## Mean nearest-neighbour distance of Ga3Sb2As (I-4m2) tuned by biaxial strain in the (001) plane

The question was at which biaxial strain in the (001) plane the mean nearest-neighbour distance of Ga3Sb2As (I-4m2) came to 2.560 Å, within 0.003 Å. This was answered by LDA calculations in CP2K 2026.2. Settings available for the runs: -3, -1.5, 0, +1.5 and +3 %. Nothing in between could be run.

Started at 0 %. Result: 2.545 Å. Since the value was too low and stretching a crystal usually moves its atoms apart, the setting was moved to +1.5 %. That run gave 2.560 Å. This result was close enough to the target of 2.560 Å, within the tolerance, and the search was finished.